This search looked for a crystal among 14 crystals that contain bismuth whose maximum zone-centre phonon frequency without LO shift came to 376.89 cm⁻¹ within 20.00 cm⁻¹, calculating each candidate in turn with PET-MAD-S 1.6+D3(BJ) in UPET. Values of the volume per atom, taken from earlier calculations, were available for all candidates and are listed below.

| candidate | volume per atom (Å³) |
|---|---|
| Bi2Sb4Te7Se2 (Cm) | 32.2 |
| AuBiBr4 (Cmmm) | 33.1 |
| BiAsTe2Se (R3m) | 29.6 |
| Bi3SbTe3S3 (Pm) | 29.7 |
| Li2BiSbO6 (R3) | 10.7 |
| BiPTe2Se (R3m) | 28.1 |
| Al3GaBiAs3 (R3m) | 24.6 |
| GeSnBi4Se8 (Cm) | 27.8 |
| AgBiF4 (R-3m) | 15.3 |
| Ba2TaBiO6 (Fm-3m) | 15.7 |
| BaSrBi (Imm2) | 41.0 |
| Ca2Mg4Bi3P (Cm) | 27.3 |
| Bi6Te3Se4S2 (C2/m) | 30.1 |
| ScBiTeSe2 (R3m) | 27.9 |

Since earlier results for crystals that contain bismuth had mostly paired a larger volume per atom with a lower maximum zone-centre phonon frequency without LO shift, this relation was used to pick the next candidate.

The first candidate, Ba2TaBiO6, gave a maximum zone-centre phonon frequency without LO shift of 792.14 cm⁻¹. This was too high, so a crystal with a larger volume per atom came next: Bi2Sb4Te7Se2, with 32.2 Å³. It gave 180.57 cm⁻¹. A linear estimate from the last two results placed the target near a volume per atom of 26.9 Å³. The closest remaining candidate was Ca2Mg4Bi3P, at 27.3 Å³, which gave 300.05 cm⁻¹. The linear estimate from the last two results pointed to a volume per atom of about 24.1 Å³, and Al3GaBiAs3, whose volume per atom was 24.6 Å³, came closest of the remaining crystals. It gave 378.99 cm⁻¹. The result matched the target of 376.89 cm⁻¹ within the tolerance, so this crystal was the one sought.